Finding the pressure that gives Zr2Al2O7 (C2/m) a wanted lattice parameter a

This entry determines, by r2SCAN calculations in VASP 6.6.1, the pressure at which Zr2Al2O7 (C2/m) attains a lattice parameter a of 7.51 Å within 0.01 Å. Calculations can be done at 0, 4, 8 and 12 GPa and at no other settings.

I start at 0 GPa and obtain 7.57 Å. Because pressure usually shortens the lattice parameters, a value that is too high tells me which side to search. I choose 4 GPa and obtain 7.54 Å. The linear estimate through the last two points is 8.0 GPa. Taking the nearest available setting, 8 GPa, I obtain 7.51 Å. This result lies close enough to 7.51 Å, and the search ends after three runs.